The minimum direct gap of InSb (zinc blende) as a function of thickness of a film with (110) faces: locating a target value

At which thickness of a film with (110) faces does InSb (zinc blende) reach a minimum direct gap of 0.43 eV, within 0.04 eV? We determine this by BLYP calculations with VASP 6.6.1. The crystal structures had been relaxed with PBE before these calculations. The runs can only be carried out at the following settings: 4.7, 7, 9.4 and 11.7 Å.

Run 1 is made at 4.7 Å. Result: 1.28 eV. The first run used a setting at one end of the available range, and its result came out too high. Only settings on one side are left to try, so the next run uses 9.4 Å. It gives 0.63 eV.

The last step went the right way but not far enough. We go further, to 11.7 Å, and obtain 0.43 eV. Since this value is within the tolerance, we stop here, after three runs.